**Searching crystals of three elements for a chosen band gap**

The goal was to find, among 12 crystals of three elements, a crystal with a band gap of 5.1 eV, give or take 0.2 eV. Candidates were calculated one by one with revPBE+D3(BJ) in Quantum ESPRESSO. The atomic positions and cells came from an earlier relaxation with PBEsol.

The mean atomic mass was already known for every candidate, as the table below lists.

| candidate | structure | mean atomic mass (u) |
|---|---|---|
| Si2N2O | Cmc2_1 | 20.0 |
| Al2SbP | R3m | 51.7 |
| Mg3Te2S | P-3m1 | 60.0 |
| AlBN2 | Cm | 16.5 |
| In4N3Cl3 | Cm | 60.8 |
| In2AsP | Pmn2_1 | 83.9 |
| Al2AsP | Pmn2_1 | 40.0 |
| Cs4Sb3Br3 | Cm | 113.7 |
| Li3InSe2 | Cmme | 48.9 |
| Al4Sb3As | P-43m | 68.5 |
| MgZn5O6 | C2 | 37.3 |
| Ba2ZnO3 | C2/c | 64.7 |

Previous calculations on crystals of three elements had shown a tendency for the band gap to be smaller when the mean atomic mass was higher. That tendency guided which candidate came next. Al4Sb3As was calculated first. Its band gap came to 0.8 eV. The value was too low, pointing to a lower mean atomic mass. The next candidate, AlBN2 with 16.5 u, gave 5.0 eV. This was the crystal in question, since its value lay within the tolerance of the target.